Pressure and the density of NbP (I4_1md)

Search log for NbP (I4_1md): which pressure gives a density of 6.639 g/cm³, with a tolerance of 0.020 g/cm³? Each point is an r2SCAN calculation in VASP. We can run at 0, 3, 6 and 12 GPa, with nothing in between.

The search starts at 0 GPa, which gives 6.453 g/cm³. With the value too low and the fact that pressure raises the density, 3 GPa is the next setting to run. It yields 6.550 g/cm³. A straight line through the last two runs reaches the target near 5.8 GPa. The nearest available setting is 6 GPa, which gives 6.642 g/cm³. This meets the tolerance. Search finished.